Tuning the lattice parameter c of TaSbO5 (I4mm) by pressure

Target: a lattice parameter c of 8.75 Å ± 0.03 Å for TaSbO5 (I4mm). Parameter varied: pressure. Method: PET-OMat-S, UPET. Calculations can be carried out at the following settings only: 0, 2.5, 5 and 7.5 GPa.

Starting at 0 GPa, the calculation yields 9.28 Å. The current result is too high. It is known that pressure usually shortens the lattice parameters, so the search moves to 2.5 GPa, where the value is 9.12 Å. Estimate (straight line through the last two runs): about 8.3 GPa. Next run at 7.5 GPa, nearest available. Result: 8.76 Å. This meets the target of 8.75 Å within the tolerance, and the search stops here.